## Solving for biaxial strain in its plane: the effective electron mass of Zr2Hf2Se3S5 (single layer)

At which biaxial strain in its plane does the effective electron mass of Zr2Hf2Se3S5 (single layer) reach 0.359 mₑ, within 0.007 mₑ? PBE calculations in VASP 6.6.1 answer this. Only -1.5, 0, +1.5 and +3 % are available as settings for the runs.

The first run, at 0 %, gives 0.413 mₑ.

The result lies above the target. To find the direction, we run at +3 %, which yields 0.509 mₑ.

A straight line through the last two runs reaches the target at about −1.7 %. The nearest available setting, −1.5 %, gives 0.362 mₑ.

This matches the target 0.359 mₑ within the tolerance, so no further run is needed. The search uses three runs.